I search 9 crystals that contain sodium for a minimum direct gap of 4.917 eV, within 0.200 eV. Each candidate gets its own PBE calculation in VASP.

The table below lists the formation energy of each candidate from earlier calculations.

```
candidate	structure	formation energy (eV/atom)
K2NaCl3	P-3m1	-1.9156
NaAlSi2N4	I-4	-0.9503
Na2Sb2SeO3	Imm2	-1.0815
KNaH2S2	Pccm	-0.7207
NaAgCl2	P4/mmm	-1.1438
NaPSe2	C2/m	-0.4915
RbNaAu6S4	Cm	-0.2858
Na2Si2O5	Ccc2	-2.5172
NaCl	rock salt	-1.8332
```

The choice follows a trend from earlier results for crystals that contain sodium: a higher formation energy mostly comes with a smaller minimum direct gap.

My first calculation is for Na2Sb2SeO3 and gives 1.258 eV. The value is too low. Next is K2NaCl3, with a lower formation energy of −1.9156 eV/atom, and it gives 4.953 eV. It falls within the tolerance, so this crystal is the one, found after two runs.